## Searching among films with (100) faces for a chosen ionisation energy

We look for a crystal with an ionisation energy of 4.66 eV, within 0.20 eV, among 10 films with (100) faces. Each candidate is calculated separately with PBE+D3, using SIESTA.

The table below gives the mean nearest-neighbour distance of each candidate, taken from earlier calculations.

| candidate | crystal structure | film | mean nearest-neighbour distance (Å) |
|---|---|---|---|
| NaZnP(100) | P4/nmm | 10.0 Å | 2.5793 |
| AgP2(100) | P2_1/c | 11.3 Å | 2.2955 |
| SiGeO4(100) | Cmmm | 6.1 Å | 1.7681 |
| LaSbO4(100) | Pbcn | 8.1 Å | 2.0684 |
| CdSO4(100) | Pmn2_1 | 6.6 Å | 1.6345 |
| SnO2(100) | – | 11 Å, O at the surface | 2.0802 |
| CaHgF4(100) | Cmmm | 10.9 Å | 2.2645 |
| MgPbO2(100) | P4/nmm | 9.6 Å | 2.1279 |
| AlGa4As4P(100) | I-4m2 | 8.0 Å | 2.4462 |
| ZnSnO3(100) | C2/m | 6.3 Å | 1.9841 |

Previous work on films with (100) faces indicates that a larger mean nearest-neighbour distance usually accompanies a lower ionisation energy. This relation helps decide which candidate to try next.

For AgP2(100), the first candidate, the result is 3.76 eV.

To raise the value toward the target, we move to a smaller mean nearest-neighbour distance with MgPbO2(100), whose mean nearest-neighbour distance is 2.1279 Å. Its result is 4.76 eV.

Its result matches the target of 4.66 eV within the tolerance, so the search stops after two runs with this crystal.